Setting the volume per atom of BiSBr (Pnma) by means of biaxial strain in the (100) plane

Runs with PBE+D3 in CP2K 2026.2 are used to find the biaxial strain in the (100) plane at which BiSBr (Pnma) reaches a volume per atom of 26.6 Å³. A deviation of up to 0.1 Å³ is accepted. Calculations are available only at -4.5, -3, -1.5 and 0 %.

A first calculation at -1.5 % yields 27.6 Å³. A result that is too high calls for a change of setting. The change is chosen because stretching a crystal usually gives it more volume. -4.5 % is taken next. It yields 26.6 Å³. The tolerance is met. The search took two runs in total.